For TaSi2 (P6_222), the biaxial strain in the (10-10) plane is sought at which the volume per atom equals 14.758 Å³ to within 0.010 Å³. Each run uses SevenNet-0 in SevenNet 0.13.0. Calculations are available only at 0, +0.5, +1 and +1.5 %.

The first run, at 0 %, gives 14.678 Å³.
Given that stretching a crystal usually gives it more volume and that the present value is too low, the next run uses +1 %. Its result is 14.843 Å³.
The last two runs, joined by a straight line, point to about +0.48 %. At +0.5 %, the nearest available setting, the result is 14.760 Å³.
The target value 14.758 Å³ is reached within the tolerance, which ends the search.